The question here is which of 12 crystals that contain sulfur has an elastic constant C11 of 271 GPa, within 6 GPa. The elastic constant C11 is calculated with r2SCAN in the unnamed code, one candidate at a time. For each candidate, the volume per atom from earlier calculations is as follows.

```
candidate	structure	volume per atom (Å³)
InS	rock salt	22.34
NbPbS2	P6_3/mmc	22.13
LaSc2S4Br	P4/mmm	29.51
Lu3PbS4	Pm-3m	21.11
Be3CdSeS3	R3m	17.48
Pb3Te2S	P-3m1	31.90
HfSiS	P4/nmm	16.62
Cd6Se5S	R3	28.25
AuPS4	I-4	22.95
AlGaAg2S4	I-4	21.37
Sn4Te3S5	R3m	27.86
CsCrS2	R-3m	23.12
```

We rely on a trend seen in earlier results for crystals that contain sulfur. Those with a larger volume per atom mostly have a lower elastic constant C11.

First we calculate AlGaAg2S4, which gives 91 GPa.

The value lies below the target. The next candidate, HfSiS, has a smaller volume per atom of 16.62 Å³ and yields 271 GPa.

This is the crystal we were looking for, and the search ends here.